For 12 crystals of space group P3m1 that contain phosphorus, the effective hole mass is computed one by one with PBE using VASP 6.6.1, until a value of 0.217 mₑ within 0.008 mₑ is found.

Values of the minimum direct gap are available for all candidates from earlier calculations. They are set out in the following table.

| candidate | minimum direct gap (eV) |
|---|---|
| Ga3AsP2 | 0.9 |
| Ga5InAs3P3 | 0.5 |
| YGaP2 | 1.0 |
| CsAu3PCl | 0.8 |
| AlGa5As2P4 | 0.8 |
| Ga6AsP5 | 0.9 |
| Al2Ga3In3P8 | 0.8 |
| Al2In4As3P3 | 0.4 |
| AlGa2In3P6 | 0.5 |
| Al2Ga3InP6 | 1.1 |
| Al3In3As5P | 0.5 |
| Al4SbAs2P | 0.4 |

Earlier results for crystals of space group P3m1 that contain phosphorus show that a larger minimum direct gap mostly goes with a larger effective hole mass. This is used to guide the choice of candidates.

The search is begun with YGaP2, for which 1.566 mₑ is obtained.

As the value lies above the target, Al2In4As3P3 is selected, having a smaller minimum direct gap of 0.4 eV. It gives 0.120 mₑ.

Since the result is too low, a larger minimum direct gap is required. The candidate AlGa2In3P6 (0.5 eV) gives 0.224 mₑ.

This is the crystal that was sought, and the search ends after three runs.